Search for the pressure at which ZnTe (P6_422) reaches a target minimum direct gap

Which pressure gives ZnTe (P6_422) a minimum direct gap of 0.96 eV, within 0.03 eV? This is determined with PBEsol in VASP. Runs are possible only at the following settings: 0, 2, 4, 6 and 8 GPa.

At 0 GPa the result is 0.45 eV. The result of the first run, made at an end of the range, is too low. Only settings on one side are left, and 4 GPa comes next, giving 0.80 eV.

Taking the last two runs as a straight line, the target falls at about 5.8 GPa. The closest setting available, 6 GPa, yields 0.95 eV. This meets the target within the tolerance. The search ends after three runs.

The runs, in the order in which they were carried out, are as follows.

| pressure (GPa) | minimum direct gap (eV) |
|---|---|
| 0 | 0.45 |
| 4 | 0.80 |
| 6 | 0.95 |